The change in volume per atom of Ta3VS10 (Pmm2) should come to -3.1 %, within 0.1 %. I searched for the pressure that does this, using optB88-vdW in CP2K 2026.2. Keep in mind that the settings are limited to 1, 2, 3 and 4 GPa.

At 2 GPa, the result was -2.2 %. That was above the target, and one run can't show the direction. A second run at 1 GPa gave -1.1 %. A straight line through the last two runs reaches the target at about 2.8 GPa. The nearest available setting is 3 GPa. It gave -3.2 %. This lies within the tolerance of the target. The search took three runs.